Goal: find, among 11 crystals that contain tin, a crystal whose minimum direct gap is within 0.100 eV of 0.795 eV. The minimum direct gap of each candidate is calculated separately with r2SCAN+rVV10 in the unnamed code.

The table below lists the formation energy of every candidate, taken from earlier calculations.

\begin{tabular}{lrr}
\hline
candidate & structure & formation energy (eV/atom) \\
\hline
GeSnPb2F8 & P4mm & -2.47 \\
HfGe2SnO6 & P4/mmm & -1.71 \\
Zr2SnPbO6 & Pmm2 & -2.71 \\
Sr2ZrSnO6 & P4mm & -3.08 \\
MgZnSn2O4 & P4mm & -1.66 \\
Si2Sn & P3m1 & 0.16 \\
TiSnS4 & P-3m1 & -1.07 \\
CaSnO2 & P4mm & -2.19 \\
Zn2SiSnP4 & I-4 & -0.32 \\
SnC & P6\_3mc & 0.67 \\
SnPb2Te2Se & P-3m1 & -0.48 \\
\hline
\end{tabular}

For crystals that contain tin, earlier results indicate that the minimum direct gap is mostly smaller where the formation energy is higher. The choice of candidates follows this trend.

We start with SnPb2Te2Se: 0.530 eV. To bring the value up, TiSnS4 is chosen for its lower formation energy of −1.07 eV/atom. It yields 0.810 eV. This crystal fits the requirement within the tolerance, which completes the search after two runs.